# Searching among crystals that contain selenium for a given mean nearest-neighbour distance

Our task is to find, among 11 crystals that contain selenium, a crystal whose mean nearest-neighbour distance is 3.1031 Å, within 0.0200 Å. Each candidate is calculated in turn with PBEsol, using VASP. Each candidate's mean atomic mass is already available. The table below collects these values.

\begin{tabular}{lrr}
\hline
candidate & structure & mean atomic mass (u) \\
\hline
TeSe5 & P1 & 87 \\
Pb2TeSe & C2/m & 155 \\
GeSn3Se2S6 & P1 & 65 \\
SnPb3Se4 & R3m & 132 \\
Mg3Zn2Se2S3 & Cm & 46 \\
Hg4Se3S & P3m1 & 134 \\
Sc2GeTe2Se2 & R-3m & 82 \\
CdPb2Te2Se & P3m1 & 143 \\
Al2GaAu3Se6 & Cm & 99 \\
BeCdSeS & Pmm2 & 58 \\
Sn2Sb2Te4Se & Cm & 119 \\
\hline
\end{tabular}

For crystals that contain selenium, earlier results suggest that mean atomic mass and mean nearest-neighbour distance mostly rise together. A candidate with a higher mean atomic mass is therefore likely to have a larger mean nearest-neighbour distance, and we choose accordingly.

Starting with Mg3Zn2Se2S3, we obtain 2.3881 Å. Too low, then, and so the next candidate should have a higher mean atomic mass. We take CdPb2Te2Se (143 u) and find 2.8860 Å. We fall short of the target, so the next candidate is Pb2TeSe, with a higher mean atomic mass of 155 u. Its result is 3.1031 Å. This crystal meets the requirement, which completes the search.